**Finding the share of Sb replaced by P at which ScSb (rock salt) reaches a target Young's modulus**

The task is to find the share of Sb replaced by P at which ScSb (rock salt) has a Young's modulus of 99.4 GPa, to within 3.0 GPa. Calculations with PET-OMAD-S, performed in UPET, provide the answer. The setup permits calculations at 0, 25, 50, 75 and 100 %, and no other values can be chosen.

We begin at 0 % and obtain 92.6 GPa.

An extreme setting was tried first. Its result falls short of the target, which leaves settings on one side only. Next: 25 %, with 99.9 GPa. Since this is within the tolerance, the search is complete.